Screening crystals that contain oxygen for a target maximum zone-centre phonon frequency without LO shift

Using PBEsol in VASP 6.6.1, the maximum zone-centre phonon frequency without LO shift is calculated for candidates from 10 crystals that contain oxygen in turn until one lies within 10.00 cm⁻¹ of 785.22 cm⁻¹. The table lists the mean nearest-neighbour distance of each candidate, taken from earlier calculations.

\begin{tabular}{lrr}
\hline
candidate & structure & mean nearest-neighbour distance (Å) \\
\hline
HfZn2GeO6 & R3 & 1.94 \\
KLiTa2O6 & Cmmm & 2.12 \\
HfTiSn2O8 & P-1 & 2.00 \\
ScZnInO4 & R3m & 2.03 \\
RbHSO4 & P2\_1/c & 1.54 \\
ZrHfO4 & P-42\_1m & 2.08 \\
MgAs2O6 & C2/m & 1.74 \\
Sc2TeO2 & I4/mmm & 2.32 \\
Li3NbO8 & I-42m & 1.67 \\
Ba2LaTaO6 & Pmm2 & 2.13 \\
\hline
\end{tabular}

The candidates are crystals that contain oxygen. For such crystals that contain oxygen, earlier results link a larger mean nearest-neighbour distance with a lower maximum zone-centre phonon frequency without LO shift in most cases. The choice relies on this link.

The search starts with Sc2TeO2, which gives 557.56 cm⁻¹. Below target. Next is KLiTa2O6, chosen for its smaller mean nearest-neighbour distance (2.12 Å), with the result 915.20 cm⁻¹. Fitting a straight line to the last two points gives a target mean nearest-neighbour distance near 2.19 Å. Ba2LaTaO6, with 2.13 Å, is the nearest candidate left and gives 780.79 cm⁻¹. The result matches the target of 785.22 cm⁻¹ within the tolerance, so this crystal is the one sought.